Using GPAW at the PBE level, we search for the pressure that brings the volume per atom of Zn2GaSi (Heusler) to 14.581 Å³ within 0.100 Å³. Runs are available at 0, 4, 8 and 12 GPa and at no intermediate values.

At 0 GPa, the initial calculation yields 16.776 Å³.

The value so far is too high. Since pressure lowers the volume per atom, the next run uses 8 GPa and gives 15.201 Å³.

The linear estimate from the last two runs is about 11.1 GPa. At 12 GPa, nearest to it, the result is 14.646 Å³.

The result agrees with the target of 14.581 Å³ within the tolerance, and the search is complete.